Locating the strain along [110] under uniaxial stress at which SrLaGaO4 (I4mm) attains a given maximum zone-centre phonon frequency without LO shift

The aim was to find the strain along [110] under uniaxial stress for which SrLaGaO4 (I4mm) has a maximum zone-centre phonon frequency without LO shift of 640.5 cm⁻¹, to a tolerance of 2.0 cm⁻¹. Calculations were carried out with PBEsol in VASP. Runs are available at -1, 0, +1 and +2 % and at no other settings.

The first run was performed at 0 % and gave 648.6 cm⁻¹. As this exceeds the target and the direction of change was not yet known, we performed a further calculation at +1 %, which yielded 639.6 cm⁻¹. With this value inside the tolerance, the search was concluded. By interpolation, the precise value of 640.5 cm⁻¹ corresponds to about +0.90 %.